Which of 10 crystals with the rutile structure has a static permittivity of 5, within 1? The static permittivity is calculated for one candidate at a time with r2SCAN in the unnamed code. The minimum direct gap of each candidate is known from earlier calculations. The table lists it.

```
candidate  minimum direct gap (eV)
GeO2                          2.51
MgF2                          8.07
ThO2                          4.80
MgH2                          5.26
MgBr2                         4.02
ZnF2                          4.28
MgCl2                         5.54
SnO2                          1.77
SiO2                          6.51
CeO2                          2.42
```

In crystals with the rutile structure, minimum direct gap and static permittivity mostly move in opposite directions, according to earlier results. So a larger minimum direct gap points to a lower static permittivity. This guides the choice.

GeO2 goes first and gives 13. The value is too high. So the next pick is MgH2, whose minimum direct gap is larger, at 5.26 eV. It gives 9. Joining the last two results with a straight line gives a target minimum direct gap of about 8.01 eV. Next is MgF2, the closest left at 8.07 eV. It gives 5. This crystal meets the target of 5. The search stops here.